The band gap of crystals of four elements and the search for a target value

The search is among 14 crystals of four elements. The target is a band gap of 0.401 eV, within 0.100 eV. Calculations are made singly, with revPBE in GPAW. The crystal structures were relaxed beforehand with PBEsol. This is a different method.

The mean atomic mass of each candidate is available beforehand. It is shown here.

```
candidate	structure	mean atomic mass (u)
AlGa10SbP12	P1	50.74
BaCaTi2O6	Pm	36.91
TiPbTeO2	Pmm2	82.93
SrTi2PbO6	P4mm	48.65
HfSi4GeN8	Pm	33.97
BaCaZr2O6	Pm	45.59
Y8BiSb3S6	P-6m2	82.10
Li2TiMoO6	R3	25.37
ZrHfTiN3	Imm2	59.93
BaSrZr2O6	I-42m	50.34
TaNbAg2O6	R3	58.56
BaFe2PbO6	P4/mmm	55.22
Pt4Te2Se3S3	Pm	114.05
NbRe2WP4	Pmm2	96.63
```

Among crystals of four elements, a higher mean atomic mass has mostly been found together with a smaller band gap. The choice of candidates is guided by this.

The first candidate is Li2TiMoO6. Its band gap comes out as 2.566 eV. This is too high. So a crystal with a higher mean atomic mass is taken next: ZrHfTiN3, with 59.93 u. It gives 0.000 eV. The last two results are joined by a straight line. It meets the target near a mean atomic mass of 54.53 u. So BaFe2PbO6 is taken, at 55.22 u, and gives 0.000 eV. Too low a value is found. Next comes SrTi2PbO6, whose mean atomic mass is lower, at 48.65 u. The result is 1.964 eV. From a straight line through the last two results, about 53.88 u is expected for the mean atomic mass. AlGa10SbP12 is nearest among those left, with 50.74 u. It gives 0.370 eV. This is the crystal that was looked for, and the search ends.